We ask at which biaxial strain in the (11-20) plane the mean nearest-neighbour distance of ZnO (wurtzite) reaches 2.0148 Å, within 0.0009 Å. We answer this with PBE calculations in VASP. Calculations are available only at -1, 0, +1 and +2 %.

We begin with 0 %, which gives 2.0032 Å. The current result is too low. It is known that stretching a crystal usually moves its atoms apart. This points to +2 %, which yields 2.0152 Å. The search is complete after two runs, as this result lies within the tolerance. By interpolation, the setting for exactly 2.0148 Å is about +1.93 %.